We search for the biaxial strain in the (001) plane that brings the density of MnAlO3 (P-1) to 4.498 g/cm³. The tolerance is 0.010 g/cm³. All runs use MACE-MPA-0 in MACE 0.3.16. Calculations can be done for -2.4, -1.2, 0, +1.2 and +2.4 % and for no other setting.

The search begins with a run at -1.2 %, which gives 4.433 g/cm³. The value so far is too low. We know that stretching a crystal usually lowers its density. This points to -2.4 % as the next setting. It gives 4.500 g/cm³.

This is close enough to the target of 4.498 g/cm³. The search is complete. Exactly 4.498 g/cm³ would fall at about -2.36 %, interpolated between the runs.